Selecting from crystals of space group I4/mmm that contain bromine by band gap

Which of 10 crystals of space group I4/mmm that contain bromine has a band gap of 0.87 eV, within 0.20 eV? The band gap is calculated with PBE in GPAW 26.7.0, one candidate at a time.

Known volume per atom of the candidates, from earlier calculations, is listed below.

\begin{tabular}{lr}
\hline
candidate & volume per atom (Å³) \\
\hline
CsRb3I2Br2 & 50.5 \\
CsRb3H2Br2 & 39.6 \\
Cs2InAuBr6 & 37.8 \\
Cs2InCuBr6 & 34.9 \\
CsRb3Br2Cl2 & 42.3 \\
Mg3Br4F2 & 26.2 \\
Sr2Ca2AsPBr2 & 29.4 \\
Cu3AuBr4 & 21.4 \\
Ca3Br4F2 & 34.8 \\
Li3AuBr4 & 22.7 \\
\hline
\end{tabular}

Guide for crystals of space group I4/mmm that contain bromine, from earlier results: a larger volume per atom mostly comes with a larger band gap.

Calculated first, Cs2InCuBr6 has a band gap of 0.65 eV. Too low. Next comes CsRb3H2Br2, with a larger volume per atom of 39.6 Å³, giving 2.79 eV. Too high, so next is Cs2InAuBr6, with its smaller volume per atom (37.8 Å³). It comes out at 0.92 eV. The match to 0.87 eV identifies this crystal as the one sought. Three runs were made in all.